Which pressure brings the lattice parameter a of Si2C3 (R3m) to 2.7797 Å, within 0.0020 Å, can be answered with PBEsol calculations in VASP 6.6.1, and that is what was done here. The choice is restricted to 0, 3, 6, 9 and 12 GPa, since those are the only settings at which runs can be made.

Starting at 3 GPa, the calculation yields 2.7911 Å. At this point the result is too high. We know that pressure usually shortens the lattice parameters, so the search moves to 6 GPa, and that run gives 2.7786 Å. That meets the target within the tolerance, so we can stop here. For exactly 2.7797 Å, the interpolation between runs points to roughly 5.74 GPa.